Calculations with MACE-MPA-0 in MACE are used to find the strain along [001] under uniaxial stress at which the volume per atom of Er (fcc) matches 30.84 Å³, with a tolerance of 0.01 Å³. Runs were possible at -1.6, -0.8, 0, +0.8 and +1.6 % only, and the discussion below is confined to these settings.

A first run is made at -0.8 %, yielding 30.61 Å³.

At +0.8 %, the calculation gives 30.76 Å³. This setting was selected because the preceding value was too low and because stretching a crystal usually gives it more volume.

The straight line defined by the last two results crosses the target at roughly +1.65 %. The run at +1.6 %, the nearest setting, gives 30.84 Å³.

This lies within the tolerance, and the search therefore ends after three runs.

The table that follows records each run in turn, from the first to the last.

\begin{tabular}{lr}
\hline
strain (\%) & volume per atom (Å³) \\
\hline
-0.8 & 30.61 \\
0.8 & 30.76 \\
1.6 & 30.84 \\
\hline
\end{tabular}